The task is to find the pressure at which Ti6GaSb (P-6m2) has a change in volume per atom of −5.05 %, within 0.20 %. Calculations with r2SCAN, run in VASP, provide the answer. The available runs cover 2.5, 5, 7.5 and 10 GPa and nothing in between.

The search opens at 2.5 GPa, where the result is −1.83 %.

The search began at one boundary of the settings, where the value proved too high. Moving to the only side left, it tries 7.5 GPa and finds −5.10 %.

The value meets the target of −5.05 % within the tolerance. The search is complete after two runs.